Finding a crystal with a set shear modulus among crystals of space group Pmm2

The task is to find, among 12 crystals of space group Pmm2, one whose shear modulus is 33 GPa, within 2 GPa. Candidates are calculated one after another with PET-OMat-S in UPET 0.3.1.

The candidates and their volume per atom, as found in earlier calculations, are these:

| candidate | volume per atom (Å³) |
|---|---|
| FeCuAuPt | 14.5 |
| TiAlRu6 | 14.1 |
| Al6Co2Ni3Cu | 12.1 |
| Mn2Fe3Ni3 | 11.1 |
| FeCoPd2 | 13.6 |
| LaYNi2C4 | 13.1 |
| Al3InSbAsP2 | 25.0 |
| Ni2PtSi2Ge | 13.3 |
| In2Ni3Cu3 | 13.6 |
| Ta3Cr3Ga2 | 15.0 |
| Co4NiCu5Pt2 | 12.2 |
| MnCoB4 | 7.7 |

Earlier results for crystals of space group Pmm2 show that those with a larger volume per atom mostly have a lower shear modulus. We use this to guide the choice.

Candidate one: FeCuAuPt. Result: 54 GPa. That result is too high, so a crystal with a larger volume per atom comes next: Ta3Cr3Ga2, whose volume per atom is 15.0 Å³. It gives 83 GPa. The rule of thumb fails for Ta3Cr3Ga2, whose result moved away from the target. The volume per atom alone does not settle it, so we keep going. We need to come down, so we try Al3InSbAsP2, whose volume per atom of 25.0 Å³ is larger. The calculation gives 34 GPa. The value is within the tolerance, so the search ends with this crystal after three runs.